For GaN (zinc blende), which thickness of a film with (110) faces gives a mean nearest-neighbour distance of 1.9285 Å, within 0.0010 Å? I find out by running Tersoff calculations in LAMMPS 22 Jul 2025. Runs are available at 6.4, 11.1, 15.9 and 20.7 Å and at no other setting.

I start at 6.4 Å and get 1.9052 Å. Too low on the first run, at a setting that cannot be pushed further: so the remaining candidates all lie on one side. The next run uses 11.1 Å and gives 1.9201 Å. I moved in the right direction but fell short, so the next run is at 15.9 Å, further on. It gives 1.9283 Å. This is within the tolerance of the target, so I stop here after three runs.

Here are all of these runs in one table, in the order I carried them out.

| thickness (Å) | mean nearest-neighbour distance (Å) |
|---|---|
| 6.4 | 1.9052 |
| 11.1 | 1.9201 |
| 15.9 | 1.9283 |